### Biaxial strain in its plane as a means of setting the electron affinity of Sb4Te5Se (single layer)

Using GPAW 26.7.0 at the RPBE level, we search for the biaxial strain in its plane at which Sb4Te5Se (single layer) attains an electron affinity of 4.19 eV, to within 0.02 eV. Prior to these calculations, all structures were relaxed using PBE. Runs are available exclusively at 0, +0.5, +1 and +2 %, and no intermediate settings were examined.

At 0 %, the first run returns 4.04 eV.

With the extreme setting yielding an insufficient value in the first run, the remaining candidates all lie on a single side. The subsequent calculation at +1 % returns 4.20 eV. As this matches 4.19 eV within the tolerance, the procedure is complete after two runs.